The aim is to find, among 15 crystals of space group P3m1 that contain sulfur, one with a maximum zone-centre phonon frequency without LO shift of 617.7 cm⁻¹ within 7.0 cm⁻¹. Candidates are calculated one after the other with PBE+D3(BJ) in the unnamed plane-wave code.

Earlier calculations give the bulk modulus for every candidate, as shown in the following table.

\begin{tabular}{lr}
\hline
candidate & bulk modulus (GPa) \\
\hline
Zr2Se3S & 37 \\
ZrHf2Se5S & 37 \\
Al4Se3S & 32 \\
PtSnS4 & 44 \\
NbWTe2S2 & 51 \\
NbWSeS3 & 59 \\
Ti4Te3Se3S2 & 38 \\
Ge2SeS3 & 40 \\
Ti2SeS3 & 43 \\
Zr4Te3Se3S2 & 38 \\
Ga3InS4 & 33 \\
ScInCS & 62 \\
Hf3SeS5 & 39 \\
SnSeS & 35 \\
ReWTeS3 & 62 \\
\hline
\end{tabular}

Since earlier results for crystals of space group P3m1 that contain sulfur mostly pair a higher bulk modulus with a higher maximum zone-centre phonon frequency without LO shift, the candidates are chosen accordingly.

The first candidate is NbWSeS3, with a maximum zone-centre phonon frequency without LO shift of 410.1 cm⁻¹. This is too low, so a crystal with a higher bulk modulus is next: ScInCS, with a bulk modulus of 62 GPa. It gives 616.0 cm⁻¹. This result lies within the tolerance, so this crystal is the one looked for.